Which of these 13 crystals of space group C2/m has a Young's modulus of 53.1 GPa, within 10.0 GPa? I calculated the Young's modulus one candidate at a time with PET-MAD-S 1.6 in UPET. For each candidate, the volume per atom from earlier calculations is as follows.

| candidate | volume per atom (Å³) |
|---|---|
| Ti2NbN3 | 9.946 |
| ZrHfMo2C4 | 11.438 |
| Rb2CaHfSe4 | 29.152 |
| Hf3Ti2N5 | 10.874 |
| Ti5C2N3 | 9.819 |
| CuAu2Pt3 | 15.431 |
| Ca4ScNbSe8 | 27.007 |
| Zr5SiN6 | 11.459 |
| Ga6SbPTe4 | 23.326 |
| ZrHf2SnS8 | 23.511 |
| ZnPtSe2 | 20.583 |
| WSi2GeO8 | 9.114 |
| GaCo2CuO4 | 10.035 |

Among crystals of space group C2/m, a larger volume per atom has mostly gone with a lower Young's modulus in earlier results, so the search uses that as a guide.

Ga6SbPTe4 goes first and comes out at 76.4 GPa. Too high. Going to a larger volume per atom, I picked ZrHf2SnS8 (23.511 Å³), which gives 69.9 GPa. The result is above the target, so the next candidate should have a larger volume per atom. Ca4ScNbSe8 has 27.007 Å³ and comes out at 50.6 GPa. That matches the target of 53.1 GPa, and the search is done after three runs.